For ScTlSe2 (R-3m), the goal is a volume per atom of 25.012 Å³, with a tolerance of 0.020 Å³. The setting to vary is the strain along [0001] under uniaxial stress, and each run is a PBEsol calculation in VASP. The available runs cover -3.6, -2.4, -1.2 and 0 % and nothing in between.

Starting from -1.2 %, the calculation gives 24.884 Å³.

The value so far is too low. Since stretching a crystal usually gives it more volume, the next setting to try is 0 %, which gives 24.999 Å³.

With the target reached within the tolerance, no further runs are needed. In total the search took two runs.